Which of 16 crystals of space group C2/m has an effective hole mass of 0.8 mₑ, within 0.1 mₑ? We calculate the effective hole mass with PBE in CP2K 2026.2, one candidate at a time.

The band gap of each candidate is known from earlier calculations and is listed below.

```
candidate   band gap (eV)
MgPbC2N4            0.975
TiSiSn2O8           1.611
MgGeC2N4            1.038
MgCdSe2O8           2.011
ScTaO4              3.605
Ti3GeO8             1.323
La4Y2O9             3.870
Na2Al3AgO6          2.105
Sr4NbBiO8           0.471
Pb2SO5              3.098
Y9Sc2InN12          0.497
NaCrO2              1.771
Y6TaNbO14           3.036
MgSnC2N4            0.533
MgHfZnSe4           1.066
SiGe4SnN8           1.239
```

We can narrow the search with a trend seen in earlier results for crystals of space group C2/m: those with a larger band gap mostly also have a larger effective hole mass. For Sr4NbBiO8, the first candidate, the calculated effective hole mass is 0.3 mₑ. Since the result is below the target, we look for a larger band gap. MgGeC2N4, at 1.038 eV, gives 0.4 mₑ. Drawing a straight line through the previous two points, the target should be near a band gap of 3.306 eV. The nearest remaining candidate is Pb2SO5, at 3.098 eV, which gives 1.9 mₑ. The linear estimate from the last two results is a band gap of about 1.587 eV. The closest remaining candidate is TiSiSn2O8, with 1.611 eV, and it yields 1.8 mₑ. That is too high. Moving to a smaller band gap, we take MgHfZnSe4, whose band gap is 1.066 eV. Its result is 0.4 mₑ. From a linear estimate, a band gap of about 1.222 eV should hit the target. Of the remaining crystals, SiGe4SnN8 is closest at 1.239 eV, and its result is 0.8 mₑ. Since this is close enough to 0.8 mₑ, we have found the crystal and stop here after six runs.